For ZnCd2Te3 (I-4m2), the pressure is varied until the band gap equals 0.93 eV within 0.01 eV. Each run is a PBE calculation in Quantum ESPRESSO. The crystal structures were relaxed beforehand with a different method, PBEsol. Calculations can be carried out for 0, 1, 2, 3 and 4 GPa only, and at no other setting.

A first calculation at 2 GPa returns 0.99 eV. The result is above the target. A second run at 4 GPa is needed to see which way to go, and it gives 1.11 eV.

From a straight line through the two latest results, the target falls at roughly 1.0 GPa. The closest available setting is 1 GPa. It yields 0.93 eV. The result meets the target of 0.93 eV within tolerance. The search ends after three runs.